This section searches 11 crystals of four elements for one whose band gap equals 1.2 eV, allowing a deviation of 0.2 eV. Each candidate is calculated separately in the unnamed code with r2SCAN+rVV10.

The mean atomic mass of each candidate is already known and is listed in the following table.

```json
[
  {"candidate": "La2ScInO6 (C2/m)", "mean atomic mass (u)": 53},
  {"candidate": "La2ScGaO6 (C2/m)", "mean atomic mass (u)": 49},
  {"candidate": "BaZrAl2O6 (R32)", "mean atomic mass (u)": 38},
  {"candidate": "Pb6Te3SeS2 (Pmmm)", "mean atomic mass (u)": 147},
  {"candidate": "BaPbAsCl (Pmm2)", "mean atomic mass (u)": 114},
  {"candidate": "La2ScAlO6 (C2/m)", "mean atomic mass (u)": 45},
  {"candidate": "BaPbPCl (Pmm2)", "mean atomic mass (u)": 103},
  {"candidate": "ZnSn4PbN2 (P-6m2)", "mean atomic mass (u)": 97},
  {"candidate": "BaPbNCl (Pmm2)", "mean atomic mass (u)": 98},
  {"candidate": "MgZn2Sn5O8 (Pmm2)", "mean atomic mass (u)": 55},
  {"candidate": "ZnGe4PbN2 (P-6m2)", "mean atomic mass (u)": 74}
]
```

As earlier results for crystals of four elements show, those with a higher mean atomic mass mostly have a smaller band gap, and this relationship informs the order in which candidates are examined. For BaPbNCl, the first crystal considered, the band gap comes out as 0.0 eV. To raise the result, a candidate with a lower mean atomic mass is selected, namely ZnGe4PbN2 (74 u). It yields 0.0 eV. Since the result falls short of the target, the next candidate is chosen with a lower mean atomic mass. This is MgZn2Sn5O8, with a mean atomic mass of 55 u, and its calculation yields 1.3 eV. With this result, the crystal sought has been found, the target of 1.2 eV having been met after three runs.